### Locating a wanted minimum direct gap among crystals that contain tellurium

This section seeks, among 12 crystals that contain tellurium, a crystal whose minimum direct gap equals 1.4 eV to within 0.1 eV, with each candidate calculated in turn using PBE0 as implemented in VASP. The geometries were not relaxed anew here, but taken from an earlier relaxation with PBE+D3(BJ).

Each candidate's mean atomic mass is available beforehand and is given in the following table.

```
candidate,structure,mean atomic mass (u)
BiSb3Te4S2,Cm,114.88
GaIn3Te2Se2,Cm,103.42
Ga4Te2SeS,P3m1,80.64
AlAuTeSe,Pmm2,107.63
GaIn3TeSe3,P3m1,97.34
Bi2Te3,R-3m,160.15
Mo4Te5S3,Pm,93.17
GaTlTeSe,P3m1,120.17
InSb3Te3Se3,R3m,109.98
InBiTeSe2,R3m,121.87
Al4Te2SeS,P3m1,59.27
In2TeSe,R3m,109.05
```

The choice of candidates is guided by earlier results for crystals that contain tellurium, in which the minimum direct gap is mostly smaller where the mean atomic mass is higher.

For the first candidate, GaIn3TeSe3, the result is 1.6 eV. Since this is too high, a crystal with a higher mean atomic mass is taken next: GaIn3Te2Se2, with a mean atomic mass of 103.42 u, which gives 1.4 eV. This crystal thus meets the target of 1.4 eV, which concludes the search.